Hunting for a particular bulk modulus among crystals that contain strontium

Calculations with PBEsol in VASP, made one candidate at a time, are used to find which of 11 crystals that contain strontium reaches a bulk modulus of 25 GPa, within 4 GPa.

Previous calculations supply the formation energy of all the candidates, gathered in the table below.

```
candidate           formation energy (eV/atom)
Sr2NbSnO6 (P4/mmm)                       -2.61
Sr2InSbO6 (P4/mmm)                       -2.17
SrS (rock salt)                          -2.19
Sr6TiO8 (Fm-3m)                          -2.93
CsSr2AsCl2 (P-6m2)                       -1.70
SrCN2 (R-3m)                             -0.91
SrCaGa8 (Cmmm)                           -0.42
NaSrIn3P4 (P-43m)                        -0.26
Sr2NiCuSb2 (P-6m2)                       -0.67
SrO (NiAs type)                          -2.75
BaSrBiCl (P4/mmm)                        -1.50
```

Looking at earlier results for crystals that contain strontium, a higher formation energy generally comes with a lower bulk modulus. This trend, limited to crystals that contain strontium, shapes the search.

We start with SrS, which gives 53 GPa. To bring the value down, the next choice has a higher formation energy: BaSrBiCl, at -1.50 eV/atom, giving 29 GPa. This crystal is the one the search set out to find.